## Selection among crystals that contain cadmium by effective electron mass

Which of 14 crystals that contain cadmium has an effective electron mass of 0.68 mₑ, within 0.02 mₑ? The effective electron mass is calculated with r2SCAN in VASP, one candidate at a time. The table below gives the band gap of every candidate, taken from earlier calculations.

| candidate | structure | band gap (eV) |
|---|---|---|
| CdSnO2 | P2_1/m | 0.744 |
| MgCdO2 | I-42d | 1.667 |
| AlCd2AgTe4 | P1 | 0.611 |
| CaMg2CdO4 | Cm | 2.290 |
| Zn2Cd2SnTe5 | Cm | 1.338 |
| Cd4HgTe5 | I-4 | 0.802 |
| TiCdN2 | P3m1 | 0.944 |
| Cd7Se3S4 | R3m | 1.081 |
| Mg3Cd3As4 | P-43m | 0.400 |
| Zn3CdTe2Se2 | Pm | 1.093 |
| ZnCdSn2As2P2 | P1 | 0.532 |
| Ga2CdSiAs4 | I-42m | 0.779 |
| ZnCdC2N4 | R-3m | 2.676 |
| Mg2CdGe3O6 | Cm | 1.711 |

Earlier results for crystals that contain cadmium show that those with a larger band gap mostly have a larger effective electron mass. This guides the choice of candidates.

For Cd7Se3S4, chosen first, the result is 0.12 mₑ. A candidate with a larger band gap should bring the value up. The next one is ZnCdC2N4, whose band gap is 2.676 eV, and it gives 0.68 mₑ. Since this value is within the tolerance of the target, the crystal is the one sought, found after two runs.